Target for this series: a density of 6.446 g/cm³ for HfS2 (CdI2 type), within 0.040 g/cm³, by adjusting the pressure. Calculations are done with rVV10 in the unnamed code. It should be recorded that runs were possible at 0, 2, 4 and 8 GPa and at no other settings.

The series began at 0 GPa, with a result of 5.910 g/cm³. Given that pressure raises the density, a value that is too low indicates on which side the next setting should lie. Accordingly, 4 GPa was chosen and gave 6.421 g/cm³. This result falls within the accepted tolerance around the target of 6.446 g/cm³. No further setting was tested.